The task is to find the biaxial strain in the (001) plane at which MgZnCd2Te4 (I-4) has a band gap of 1.104 eV, give or take 0.001 eV. We use PBE in VASP 6.6.1 and try one setting after another. Only -1, -0.5, 0, +0.5 and +1 % are available as settings for the runs, and any answer must be chosen from among them.

Our first calculation, at 0 %, yields 1.098 eV.

The value falls short of the target, but we need a second point to see the trend. At −1 % we obtain 1.104 eV.

The result lies within the tolerance, which means the search is finished. Reaching 1.104 eV took two runs.